**Adjusting pressure to reach a chosen minimum direct gap in KLaHfTiO6 (F-43m)**

For KLaHfTiO6 (F-43m), I searched for the pressure that brings the minimum direct gap to 2.421 eV ± 0.007 eV. All runs used PBE in CP2K. The crystal structures were relaxed beforehand with r2SCAN. The available settings are limited to 0, 3, 6, 9 and 12 GPa, and I have no runs at any other value.

The first run, at 6 GPa, gave 2.364 eV. With the value too low and only one run done, I chose 9 GPa as a probe. It gave 2.395 eV. The linear estimate from the two latest runs is 11.5 GPa. Taking the nearest setting, 12 GPa, I obtained 2.425 eV. The result lies within the tolerance of the target, so no further runs are needed.